**Finding the share of Cd replaced by Hg that gives Cd3TeSeS (Imm2) a chosen density**

For Cd3TeSeS (Imm2), we search for the share of Cd replaced by Hg that brings the density to 6.4 g/cm³ within 0.1 g/cm³. Each run is a Stillinger-Weber calculation in LAMMPS 22 Jul 2025. For this question the available settings are 0, 33.3, 66.7, 83.3 and 100 %. Intermediate values cannot be run.

The search begins at 0 %, with a result of 5.6 g/cm³. Because the first run already sat at the end of the range and came out too low, every remaining setting lies on one side of it. We therefore continued with 33.3 % and obtained 6.4 g/cm³. The search stops at 33.3 %, where the result of 6.4 g/cm³ meets the target. It took two runs in all.